PBE calculations in CP2K locate the biaxial strain in the (10-10) plane that gives La2SO2 (P-3m1) a band gap of 3.02 eV, within 0.01 eV. The setup permits calculations at -1.2, 0, +1.2 and +2.4 % and at no other settings.

The first run, at 0 %, gives 3.00 eV. That is too low, and one run does not show which way to go, so the second run uses −1.2 %. It gives 3.02 eV. This lies within the tolerance around the target of 3.02 eV, so the search stops after two runs.